Which of the crystals of space group I4/mmm meets a set volume per atom

The goal is a volume per atom of 23.427 Å³, within 0.800 Å³, among 13 crystals of space group I4/mmm. Each candidate is calculated in turn, using PBEsol in VASP. Below, every candidate appears with its known mean atomic mass.

| candidate | mean atomic mass (u) |
|---|---|
| Zn2Ge2Pb | 96.6 |
| Zr3Ti2N5 | 43.9 |
| Ag2SnBr4Cl2 | 80.6 |
| KO2 | 23.7 |
| CdSn4S5 | 74.8 |
| Hf4TiN5 | 83.2 |
| CsAuBr3 | 113.9 |
| Hf2Mo3N5 | 71.5 |
| HfAl8Co4 | 48.5 |
| Zr4HfC2N3 | 60.9 |
| NaYBi | 107.0 |
| LiCu2N2 | 32.4 |
| CaMnBi2 | 128.2 |

Guiding the search is a trend seen earlier in crystals of space group I4/mmm, whose members with a higher mean atomic mass mostly show a larger volume per atom.

For LiCu2N2, the first candidate, the result is 9.264 Å³.

Since the result falls short, the next pick has a higher mean atomic mass: Ag2SnBr4Cl2 at 80.6 u, yielding 25.815 Å³.

A linear estimate based on the last two results gives a mean atomic mass of about 73.6 u. Of the remaining crystals, CdSn4S5 is closest at 74.8 u, and its result is 23.100 Å³.

With this result, the crystal that was looked for is found after three runs.